### Finding a wanted maximum atomic spin moment among crystals that contain europium

We search 9 crystals that contain europium for one with a maximum atomic spin moment of 6.58 μB to within 0.01 μB, running PBEsol calculations in VASP one candidate at a time.

Earlier work has given us the volume per atom for all candidates, shown in the following table.

```json
[
  {"candidate": "SrEu2IrO6", "structure": "Fm-3m", "volume per atom (Å³)": 14.60},
  {"candidate": "EuCd2SbP", "structure": "P3m1", "volume per atom (Å³)": 25.15},
  {"candidate": "EuMn2P2", "structure": "P-3m1", "volume per atom (Å³)": 16.34},
  {"candidate": "Eu2CuO4", "structure": "I4/mmm", "volume per atom (Å³)": 12.62},
  {"candidate": "EuRh2SiAs", "structure": "Cmcm", "volume per atom (Å³)": 16.98},
  {"candidate": "Eu4AgAuGe2", "structure": "P4/mmm", "volume per atom (Å³)": 24.36},
  {"candidate": "EuIn2SiGe", "structure": "P4mm", "volume per atom (Å³)": 27.72},
  {"candidate": "EuSnSb2", "structure": "P3m1", "volume per atom (Å³)": 40.62},
  {"candidate": "EuSnN2", "structure": "P3m1", "volume per atom (Å³)": 17.59}
]
```

Earlier results for crystals that contain europium show that those with a larger volume per atom mostly have a larger maximum atomic spin moment. We use this to guide the choice.

First up is Eu4AgAuGe2. Its maximum atomic spin moment is 6.49 μB. That is too low, so the next candidate should have a larger volume per atom: EuIn2SiGe, with 27.72 Å³. It gives 6.57 μB. The search stops at EuIn2SiGe, which gives 6.57 μB and so meets the target. It took two runs.